We look for the biaxial strain in the (0001) plane that brings the strain normal to the plane of ScRuP (P-62m) to -1.5 %, allowing a deviation of 0.2 %. The runs are PET-OMAD-S calculations carried out in UPET. Here the available settings are -2, -1, +1 and +2 %, and results exist for no others.

The first run, at -2 %, gives 1.9 %. We know that a crystal that is stretched in a plane usually gets thinner across it. With the value so far too high, this tells us to continue with -1 %, and that run yields 0.9 %. On a straight line through the last two points, the target lies at about +1.4 %. The closest setting we can use is +1 %, and there the result is -0.9 %. A straight line through the last two runs reaches the target at about +1.7 %. The nearest available setting is +2 %, which gives -1.6 %. This is within the tolerance, so the search ends here after four runs.